Target: a volume per atom of 15.488 Å³ for TaNb3P4 (C2), within 0.007 Å³. Variable: strain along [100] under uniaxial stress. Method: PBEsol in Quantum ESPRESSO. Runs can be made only at -1.5, -1, -0.5 and 0 %. Settings in between cannot be run.

First run: 0 %, giving 15.507 Å³. Because stretching a crystal usually gives it more volume and the current value is too high, the next setting to try is -0.5 %. This yields 15.473 Å³. Neighbouring settings -0.5 % and 0 % bracket the target 15.488 Å³. Both results miss the tolerance. So no available setting works. The nearest result belongs to -0.5 %: 15.473 Å³. Interpolating linearly gives about -0.28 %.